# Maximum zone-centre phonon frequency without LO shift across crystals of space group Pmn2_1: search for a target value

Goal: among 12 crystals of space group Pmn2_1, find one with a maximum zone-centre phonon frequency without LO shift of 751 cm⁻¹ within 20 cm⁻¹. Each candidate is calculated in turn with SevenNet-0 using SevenNet 0.13.0.

Each candidate's mean nearest-neighbour distance, known from earlier calculations, is shown in the table.

| candidate | mean nearest-neighbour distance (Å) |
|---|---|
| Ti2Pt2SiGe | 2.53 |
| MnCoB2 | 1.95 |
| Al2SeS | 2.37 |
| CoRuSiGe | 2.38 |
| LiYTi2O6 | 1.93 |
| PtIrSi2 | 2.41 |
| GaPt2Sb | 2.62 |
| Si3Sn | 2.42 |
| ScMnNi2P2 | 2.36 |
| CuAg2Sn | 2.85 |
| Pd4SiGe | 2.47 |
| HfIrSi2 | 2.59 |

Guiding the choice is a trend from earlier results for crystals of space group Pmn2_1: those with a larger mean nearest-neighbour distance mostly have a lower maximum zone-centre phonon frequency without LO shift.

For GaPt2Sb, the first candidate, the maximum zone-centre phonon frequency without LO shift is 185 cm⁻¹. Too low. Turning to a smaller mean nearest-neighbour distance, the next candidate is MnCoB2 (1.95 Å), which gives 739 cm⁻¹. That matches the target of 751 cm⁻¹, so this is the crystal the search was looking for. Total: two runs.